Question: at which biaxial strain in the (001) plane does the minimum direct gap of Zr3TiO8 (I-42m) reach 4.44 eV, within 0.01 eV? Calculations with mBJ in VASP 6.6.1 answer it. Relaxation of the structures was done first, with HSE06. Runs are possible only at the following settings: -0.8, 0, +0.8 and +1.6 %.

The search starts at 0 %, which gives 4.49 eV. Too high. With one run the direction is unknown, so a second run is made at +1.6 %. It gives 4.38 eV. The last two runs give a linear estimate of about +0.73 %. At +0.8 %, the nearest available setting, the result is 4.44 eV. The run at +0.8 % gives 4.44 eV and meets the target. In all, three runs were needed.